At which strain along [100] under uniaxial stress does the volume per atom of Pb2TeS (P4/mmm) reach 31.82 Å³, within 0.02 Å³? We answer this with PBE calculations in VASP. The available settings are -1.5, -0.75, 0, +0.75 and +1.5 %. No other settings can be run.

The search begins at −1.5 %, which gives 31.45 Å³. The value so far is too low. Since stretching a crystal usually gives it more volume, the next setting is 0 %. It gives 31.64 Å³. A straight line through the last two runs reaches the target at about +1.42 %. The nearest available setting is +1.5 %. It gives 31.83 Å³. That is close enough to 31.82 Å³. No further runs are needed.